Using VASP with rev-vdW-DF2, we look for the biaxial strain in the (001) plane at which the band gap of BaMnAsCl (Cm) comes to 0.40 eV, to within 0.01 eV. Runs are possible only at 0, +1.2, +2.4 and +3.6 %.

The search begins at +2.4 %, with a result of 0.56 eV. One point cannot show which way lowers the value, so a second run is made at +1.2 %: 0.48 eV.

A straight line through the last two runs reaches the target at about 0.0 %. The nearest available setting, 0 %, gives 0.40 eV. The target of 0.40 eV is met within the tolerance, and the search is complete after three runs.